## Screening crystals of space group C2/m that contain oxygen for a target volume per atom

Target: a volume per atom of 17.594 Å³ within 0.300 Å³, among 9 crystals of space group C2/m that contain oxygen. Each candidate is calculated in turn with MACE-MPA-0 in MACE. Already known for all candidates is the mean atomic mass:

```
candidate,mean atomic mass (u)
Na2RuO3,32.5
KHf2TiO6,54.0
TiO2,26.6
La3AgAu2O6,84.5
Ga2In2SiO8,40.4
TaNbV2O8,42.0
KZr2BiO6,52.7
Mg2SiSn2O8,34.0
TiNbV2O8,30.9
```

Earlier results for crystals of space group C2/m that contain oxygen show that a higher mean atomic mass mostly goes with a larger volume per atom. This guides the choice among the candidates.

1. For Na2RuO3, the first candidate, the volume per atom is 11.736 Å³.
2. The result is too low, so KHf2TiO6 follows, with a higher mean atomic mass of 54.0 u. It yields 15.311 Å³.
3. Too low, hence a higher mean atomic mass. La3AgAu2O6, at 84.5 u, gives 19.733 Å³.

Search ended without a match after three runs. From the results and the search rule, the wanted crystal should have a mean atomic mass between 54.0 u and 84.5 u, but no untried candidate falls in that range. Closest result: La3AgAu2O6, at 19.733 Å³.